We ask at which biaxial strain in the (001) plane the band gap of BeCl2 (Ibam) reaches 7.144 eV, within 0.009 eV, and answer this with r2SCAN+D3(BJ) calculations in VASP 6.6.1. Calculations are available only at the following settings: 0, +1.2, +2.4 and +3.6 %.

The search opens with a run at 0 %, which gives 7.076 eV. Starting from an end setting, the search obtained a value below the target, so only settings on the opposite side remain under consideration. Of these, +1.2 % is taken next and gives 7.144 eV. With the result now inside the tolerance, the search ends. It required two runs in all.